Reaching a chosen band gap in Re2WSe3S3 (single layer) by adjusting biaxial strain in its plane

At which biaxial strain in its plane does the band gap of Re2WSe3S3 (single layer) reach 0.156 eV, within 0.010 eV? To answer this, calculations with PBEsol in VASP are run at several settings. The calculations, however, can only be carried out at -2, -1, 0, +1 and +2 %, and at no other settings.

Starting at -1 %, we obtain 0.202 eV. So far the value is above the target. To learn which way to go, we make a second run at -2 %, and it returns 0.155 eV. That is within the tolerance around the target of 0.156 eV, which brings the search to an end.